## Finding a crystal with a given volume per atom among crystals of space group P-3m1

We are looking for a crystal among 9 crystals of space group P-3m1 whose volume per atom is 12.20 Å³ to within 0.60 Å³. The volume per atom is calculated for one candidate after another, using PBE in VASP. We do not need to calculate the mean atomic mass, because it is already known for all candidates, and the table lists it.

\begin{tabular}{lr}
\hline
candidate & mean atomic mass (u) \\
\hline
Sc2AlN3 & 26.49 \\
Hg2S3 & 99.47 \\
Zn3Br2 & 71.19 \\
Zr2WGe2 & 102.31 \\
Be2SbP3 & 38.78 \\
La6N & 121.07 \\
MgNi3Te4 & 88.85 \\
Li3Ge2 & 33.22 \\
Be2WN3 & 40.65 \\
\hline
\end{tabular}

Our choice was guided by earlier results for crystals of space group P-3m1, which show that those with a higher mean atomic mass mostly also have a larger volume per atom.

We start with La6N. Its volume per atom is 32.71 Å³. We need to bring the value down, so the next crystal should have a lower mean atomic mass. We pick Sc2AlN3 (26.49 u) and get 10.52 Å³. A linear estimate from the last two results points to a mean atomic mass of roughly 33.65 u. Among the crystals not yet calculated, Li3Ge2 is nearest at 33.22 u, and we obtain 20.00 Å³. In all, three runs were made. Read together with the rule behind the search, their results put the mean atomic mass of the wanted crystal between 26.49 u and 33.22 u. No remaining candidate has a mean atomic mass in that range, so the search ends without a result. The closest was Sc2AlN3, at 10.52 Å³.